### Screening point defects in crystals that contain copper for a chosen substitution energy

Goal: among 10 point defects in crystals that contain copper, find one whose substitution energy is 0.739 eV within 0.060 eV. Calculations use r2SCAN in VASP 6.6.1, one crystal at a time. Earlier calculations give the change in volume per atom of each candidate. They are listed below.

```
candidate	crystal structure	defect	change in volume (%)
ZnCuAgSnSe4	I-4	Bi-doped, cell of 32 atoms	1.2
CuAsS	Pnma	Ge-doped, cell of 24 atoms	-0.2
TiAlCu2	Heusler	Ag-doped, cell of 32 atoms	1.5
MgCu4Sn	F-43m	Al-doped, cell of 24 atoms	-0.7
LaCu2Si2	I4/mmm	As-doped, cell of 25 atoms	0.7
Ti3Cu	Cu3Au type	Ta-doped, cell of 32 atoms	0.2
AlCuO2	R-3m	Zn-doped, cell of 28 atoms	1.0
MgCuO2	P2_1/m	Ga-doped, cell of 32 atoms	0.6
CaCuAs	P6_3/mmc	Te-doped, cell of 24 atoms	2.7
Cu2HgSiTe4	I-42m	Ga-doped, cell of 32 atoms	0.4
```

Earlier results show a trend for point defects in crystals that contain copper. A larger change in volume per atom usually comes with a higher substitution energy. We choose candidates with this in mind.

1. We start with As-doped LaCu2Si2, which gives -0.569 eV.
2. That falls short. A larger change in volume per atom should help, so we take Ag-doped TiAlCu2 with 1.5 %. It yields 0.776 eV.

That matches 0.739 eV. The search ends after two runs.